A target minimum direct gap among crystals that contain aluminium

This entry looks for a minimum direct gap of 4.32 eV, to within 0.10 eV, among 12 crystals that contain aluminium, calculating one candidate at a time with HSE06@PBE in GPAW 26.7.0. The geometries used here come from an earlier relaxation with rev-vdW-DF2.

Already available for every candidate is the mean atomic mass, listed here.

| candidate | mean atomic mass (u) |
|---|---|
| AlB2N3 (Amm2) | 15.10 |
| Al2B3N5 (Fmm2) | 15.64 |
| AlGa3B2N6 (Amm2) | 28.48 |
| AlB5N6 (Cm) | 13.76 |
| AlBAs2 (Pmm2) | 46.91 |
| Al2SeS (P-6m2) | 41.25 |
| AlB5P3N3 (P-6m2) | 18.00 |
| AlBN2 (C2/m) | 16.45 |
| AlB3SbN3 (Imm2) | 27.90 |
| AlGa2B3N6 (R3) | 23.57 |
| AlBN2 (Pm) | 16.45 |
| AlB3P2N2 (Pmm2) | 18.67 |

For crystals that contain aluminium, past results show a higher mean atomic mass usually together with a smaller minimum direct gap. Candidates are picked accordingly.

The search starts with AlBAs2, whose minimum direct gap comes out at 1.30 eV. Below target, so the next pick is AlB3P2N2, whose mean atomic mass, 18.67 u, is lower. Result: 2.06 eV. With the value too low, AlB5N6 comes next for its lower mean atomic mass of 13.76 u, and it gives 4.30 eV. That matches the target within tolerance, and the search ends with this crystal.